The static permittivity of NbCu3S4 (P-43m) should come to 7.2 (tolerance 0.1). The share of S replaced by Se is varied, and each setting is calculated with PBEsol in VASP. We can set up runs at 0, 25, 50, 75 and 100 % and at no other setting.

Starting at 50 %, the calculation gives 7.6. With the value above target, the next run goes to 75 % to see the trend. It gives 7.8. Drawing a straight line through the two latest results points to roughly 0 %. At 0 %, the nearest setting, the value is 7.0. Straight-line estimate: 19 %. The run at 25 %, nearest to it, yields 7.3. This meets the target of 7.2. Search ends.